The aim is to find the isotropic strain that brings the pressure of GaN (zinc blende) to -7.1 GPa, with a tolerance of 0.9 GPa. Runs were done with PBEsol in the unnamed plane-wave code. Calculations can be carried out at -3, -2.5, -2, -1.5, -1, -0.5, +0.5, +1, +1.5, +2, +2.5 and +3 % only.

Starting at -1.5 %, the result is 9.4 GPa. The value so far is too high. Since compressing the lattice raises the pressure, the next run uses +1 %, which gives -5.3 GPa.

The linear estimate based on the last two points is about +1.31 %. Since +1.5 % is the nearest setting that can be used, it was run next and yields -7.6 GPa. With this, the tolerance is satisfied and the search was stopped.